### Biaxial strain in the (001) plane as a means to set the minimum direct gap of NbNO (I4_1md)

This section finds the biaxial strain in the (001) plane at which NbNO (I4_1md) has a minimum direct gap of 1.36 eV, within 0.01 eV. The runs use PBEsol in GPAW 26.7.0. Runs are available only at -1.5, 0, +1.5 and +3 %.

The search starts at 0 %. This gives 1.41 eV.

The result is too high, but one run cannot show which way to move. A second run at +1.5 % gives 1.36 eV.

The result is close enough to the target. The search took two runs.